The task is to locate the biaxial strain in the (100) plane at which Co2Ni2PdPt3 (Pmm2) reaches a mean nearest-neighbour distance of 2.5004 Å, with a tolerance of 0.0030 Å. Calculations were done with EAM in LAMMPS. Only the following settings can be checked: -3, -2, -1 and 0 %.

The first run, at 0 %, gives 2.5680 Å. At this stage the value is too high. Given that stretching a crystal usually moves its atoms apart, -1 % is the setting to try. It returns 2.5537 Å. Not far enough yet. At -2 %, one step further, the result is 2.5267 Å. On a linear estimate the target lies at about -3.0 %. Running at the nearest available setting, -3 %, yields 2.5000 Å. The result meets the target (2.5004 Å) within tolerance. Search complete.